**The biaxial strain in the (110) plane needed for a given minimum direct gap of BN (zinc blende)**

Calculations with PBE+D3 in GPAW are used to find at which biaxial strain in the (110) plane the minimum direct gap of BN (zinc blende) equals 8.54 eV, within 0.04 eV. Calculations are available only at 0, +1, +2 and +3 %.

At 0 %, the first calculation gives 8.83 eV.

The search began at the end of the range of settings, where the result came out too high. This leaves settings on one side only. With +1 % the calculation gives 8.53 eV. The result is within the tolerance, and with that the search is complete after two runs.